Search for the strain along [001] under uniaxial stress at which FeCu2GeS4 (I-42m) reaches a given volume per atom

The search looks for the strain along [001] under uniaxial stress that brings the volume per atom of FeCu2GeS4 (I-42m) to 18.776 Å³ within 0.005 Å³, using SevenNet-0 calculations in SevenNet. Runs are possible only at -1.6, -0.8, 0, +0.8 and +1.6 %.

At 0 %, the first calculation gives 18.748 Å³. The value is too low, and stretching a crystal usually gives it more volume. The next setting is therefore +1.6 %, with a result of 18.797 Å³.

The linear estimate from the last two runs is about +0.91 %. The next run uses the nearest available setting, +0.8 %, and gives 18.774 Å³. The result lies within the tolerance of the target, and the search stops after three runs.